The task is to find the biaxial strain in the (100) plane that brings the volume per atom of ZnSiAs2 (I-42d) to 21.525 Å³, within 0.040 Å³. Calculations with PET-MAD-S 1.6 in UPET 0.3.1 answer it. At present the workflow accepts just the settings -3, -2, -1 and 0 %.

We begin with a run at −2 %, which gives 21.032 Å³.

The last run leaves the value too low. It is known that stretching a crystal usually gives it more volume. Accordingly, the next run takes 0 %, giving 21.515 Å³.

That meets the tolerance, and the search for 21.525 Å³ ends here.